This search looks for the share of Si replaced by Pb at which HfNiSi (half-Heusler) reaches a density of 9.29 g/cm³, within 0.20 g/cm³. I ran the calculations with PBEsol in VASP 6.6.1. In this setup, runs are possible only at 0, 25, 50, 75 and 100 %.

I started at 50 % and obtained 11.34 g/cm³. The value is above the target. To find the direction, I tried 0 %, which gave 9.41 g/cm³. The result lies within the tolerance of the target, so no further runs are needed.